The question here is at which biaxial strain in its plane the electron affinity of SnSe2 (single layer) reaches 5.139 eV, within 0.010 eV. We'll answer it with PBEsol calculations in GPAW. We can only run it at -1.5, 0, +1.5 and +3 %, so those are the settings to pick from.

At +1.5 %, the result is 5.308 eV.

The value is above the target, but one run doesn't tell us which way to move. At -1.5 % we get 5.142 eV.

This result meets the target within the tolerance, and with two runs made, we're finished.